# Screening crystals that contain copper for a crystal with a given formation energy

Suppose we need a crystal with a formation energy of -0.136 eV/atom, within 0.020 eV/atom, from a set of 10 crystals that contain copper. Calculations with r2SCAN+SOC in the unnamed plane-wave code are done for one candidate after another. The table below lists the volume per atom of each candidate, taken from earlier calculations.

\begin{tabular}{lrr}
\hline
candidate & structure & volume per atom (Å³) \\
\hline
InCuSe2 & I-42d & 24.6 \\
AlCu5Hg2 & I4/mmm & 14.0 \\
In2CuBiSe2 & I-4m2 & 28.9 \\
CuAuSn & R-3m & 19.0 \\
Al3Cu2 & P-3m1 & 14.5 \\
InCuTe2 & R-3m & 24.9 \\
ThCu2Sn2 & P4/nmm & 20.8 \\
ThCu2Ge2 & P4/nmm & 17.6 \\
Zn2AlCu5 & I4/mmm & 12.3 \\
Cu2Ag & P4/nmm & 14.0 \\
\hline
\end{tabular}

The choice is guided by a trend seen in earlier results for crystals that contain copper: a larger volume per atom mostly comes with a lower formation energy. A first calculation for InCuSe2 yields a formation energy of -0.557 eV/atom. This is too low, so we turn to a crystal with a smaller volume per atom: Al3Cu2, with 14.5 Å³. It gives -0.197 eV/atom. A straight line through the last two results puts the target at a volume per atom of about 12.8 Å³. Of the remaining candidates, Zn2AlCu5 comes nearest with 12.3 Å³, and it gives -0.146 eV/atom. The result agrees with -0.136 eV/atom within the tolerance, so this is the crystal that was sought.